Films with (11-20) faces that contain bismuth screened by ionisation energy

Among 15 films with (11-20) faces that contain bismuth, one with an ionisation energy of 2.99 eV, within 0.20 eV, was sought. Each candidate was calculated in turn with PBEsol in GPAW.

For each candidate, the mean nearest-neighbour distance from earlier calculations is given here.

```
candidate,crystal structure,film,mean nearest-neighbour distance (Å)
BiP(11-20),R3m,12.2 Å,2.6778
Cd4BiPCl2(11-20),–,"9 Å, Bi at the surface",2.5491
InBiTe2(11-20),R-3m,4.5 Å,2.9537
AgBiS2(11-20),R-3m,8.0 Å,2.4692
K3Na2Bi5S10(11-20),–,"10 Å, Na at the surface",2.7662
CsBiBrF5(11-20),–,"8 Å, Br at the surface",2.2201
CsBiF6(11-20),R-3,8.0 Å,2.1397
Al2BiAs(11-20),R3m,4.2 Å,2.4907
AlInBiP(11-20),R3m,8.6 Å,2.4932
Y2PdPtBi2(11-20),R3m,4.7 Å,2.7008
B3BiSbAs(11-20),P3m1,7.3 Å,2.1453
AlBBiAs(11-20),R3m,5.9 Å,2.1448
NaBiS2(11-20),R-3m,12.0 Å,2.6613
BiSb(11-20),R3m,8.9 Å,2.9779
BaLiBi(11-20),P-6m2,12.1 Å,2.9808
```

Earlier results for films with (11-20) faces that contain bismuth showed that those with a larger mean nearest-neighbour distance mostly had a lower ionisation energy. This guided the choice of candidates.

First, Al2BiAs(11-20) was calculated, giving 5.13 eV. To bring the value down, a larger mean nearest-neighbour distance was needed. InBiTe2(11-20), with a mean nearest-neighbour distance of 2.9537 Å, came next and gave 4.30 eV. This was too high, so a crystal with a larger mean nearest-neighbour distance came next: BaLiBi(11-20), with a mean nearest-neighbour distance of 2.9808 Å. It gave 2.99 eV. The value was within the tolerance, so this crystal was taken as the result of the search.